We want a crystal with a density of 4.4 g/cm³, give or take 0.3 g/cm³, from a set of 11 crystals that contain vanadium. Each candidate gets its own SevenNet-0 calculation in SevenNet.

The mean atomic mass of every candidate is already known and listed below.

```
candidate	structure	mean atomic mass (u)
Ta4NbVN6	P-6	79
V3Ge	Pm-3n	56
Nb5VPt2	P-4m2	113
VCr2N3	P-6m2	33
TiVO4	I4_1md	27
Ta2VMoO8	Cm	53
TiV3O8	Pmmm	27
NbVIr2O8	Pmmm	55
TiVCr2C2	P4mm	38
ZrTaNbVC4	R3m	58
V6GeSn	Pm-3	62
```

Among crystals that contain vanadium, a higher mean atomic mass has mostly gone with a higher density in earlier results. That guides the choice here.

For Nb5VPt2, the first candidate, the calculation gives 11.0 g/cm³. That is above the target. A crystal with a lower mean atomic mass should help, so TiVCr2C2 (38 u) is next, giving 5.9 g/cm³. The result is too high. We move to TiVO4, whose mean atomic mass is lower at 27 u, and get 4.3 g/cm³. This is the crystal we were looking for, so the search stops here.